**Screening films with (010) faces by work function**

We search among 12 films with (010) faces for one with a work function of 4.31 eV within 0.06 eV, computing one candidate at a time with PBEsol in GPAW 26.7.0.

We take the mean nearest-neighbour distance of each candidate from earlier calculations and collect it in the table below.

| candidate | crystal structure | film | mean nearest-neighbour distance (Å) |
|---|---|---|---|
| TaNb3O8(010) | Cmmm | 3.5 Å | 1.9581 |
| WSiGe(010) | Pmmn | 12.0 Å | 2.5998 |
| ZrTiMo2C4(010) | C2/m | 6.2 Å | 2.0518 |
| Pd5PtGe3(010) | Amm2 | 17.3 Å | 2.4901 |
| TiGe2(010) | Immm | 5.3 Å | 2.6752 |
| Pt2SiGe(010) | Pmc2_1 | 12.0 Å | 2.4135 |
| FeNiB2(010) | Pmc2_1 | 3.9 Å | 1.8603 |
| Ta2AsP(010) | Imm2 | 5.1 Å | 2.5086 |
| TiIrSi2(010) | P2_1/m | 4.0 Å | 2.4897 |
| NbWSi3Ge(010) | Amm2 | 6.9 Å | 2.5755 |
| YPt(010) | Pnma | 9.0 Å | 2.8223 |
| TiTaSi4(010) | Amm2 | 5.3 Å | 2.4900 |

Among films with (010) faces, a larger mean nearest-neighbour distance has mostly gone together with a smaller work function in earlier results, and the search makes use of this.

1. We begin with YPt(010) and find 3.63 eV.
2. Since the result is too low, we go to a smaller mean nearest-neighbour distance: TiIrSi2(010), at 2.4897 Å, gives 4.93 eV.
3. A linear estimate from the last two results places the target near a mean nearest-neighbour distance of 2.6483 Å. We take TiGe2(010), the closest remaining candidate at 2.6752 Å, and obtain 4.35 eV.

That is within the tolerance, so the search has found its crystal.